Calculations with r2SCAN+D3(BJ)-ATM in the unnamed plane-wave code are run on 10 antimony-doped crystals, one after the other, until one has a maximum gap near the Fermi level of 1.162 eV within 0.030 eV. For each candidate, the distance to the site's neighbours from earlier calculations is shown in the table.

\begin{tabular}{lrrr}
\hline
candidate & crystal structure & defect & mean distance to neighbours (Å) \\
\hline
GeSnO4 & Cmmm & Sb-doped, cell of 24 atoms & 2.0379 \\
Zr3Se4S2 & R3 & Sb-doped, cell of 36 atoms & 2.8985 \\
MoS2 & – & Sb-doped, sheet, cell of 36 atoms & 2.5491 \\
In2CdTe4 & I-4 & Sb-doped, cell of 35 atoms & 3.0026 \\
AlAgSeS & R3m & Sb-doped, +3\% biaxial strain in the (0001) plane, cell of 28 atoms & 2.6913 \\
Bi2SiO5 & Cmc2\_1 & Sb-doped, cell of 32 atoms & 1.9586 \\
K2PtCl4 & P4/mmm & Sb-doped, cell of 28 atoms & 2.6496 \\
Ga2CuAgTe2Se2 & C2 & Sb-doped, cell of 40 atoms & 2.5911 \\
MgCu2SiS4 & Pmn2\_1 & Sb-doped, cell of 32 atoms & 2.5063 \\
GaAs & zinc blende & Sb-doped, cell of 32 atoms & 2.7446 \\
\hline
\end{tabular}

For antimony-doped crystals, a larger distance to the site's neighbours mostly goes with a smaller maximum gap near the Fermi level. The choice of candidate follows this. The first candidate is Sb-doped Bi2SiO5. Its maximum gap near the Fermi level comes out at 1.792 eV. The result exceeds the target. We move to Sb-doped MgCu2SiS4, with a larger distance to the site's neighbours of 2.5063 Å, and get 1.169 eV. This is the crystal sought. The search ends after two runs.